At which biaxial strain in the (001) plane does the mean nearest-neighbour distance of TiMoS4 (P2/m) reach 2.3941 Å, within 0.0010 Å? I ran LDA calculations in CP2K to find out. The runs are limited to the following settings: 0, +1, +2 and +3 %.

At +1 % the result is 2.3869 Å. The value so far is too low. Since stretching a crystal usually moves its atoms apart, the next run goes to +3 %, which gives 2.4004 Å. A linear estimate gives about +2.1 %. The closest available setting is +2 %, with 2.3935 Å. This one is inside the tolerance, and the search ends with three runs.

All runs described above are collected in the table below, in run order.

```
strain (%)  mean nearest-neighbour distance (Å)
1                                        2.3869
3                                        2.4004
2                                        2.3935
```